### Finding the pressure at which BAs (zinc blende) reaches a target volume per atom

The volume per atom of BAs (zinc blende) depends on the pressure. Using PBE in VASP, we search for the setting that brings it to 13.604 Å³, within 0.070 Å³. Only the settings 0, 4, 8, 12 and 16 GPa can be used in the calculations.

Starting at 0 GPa, the value comes out as 13.967 Å³. It is known that pressure lowers the volume per atom. With the present value too high, the search therefore continues with 4 GPa, and the result is 13.574 Å³. This agrees with the target of 13.604 Å³ within the tolerance, which concludes the search after two runs.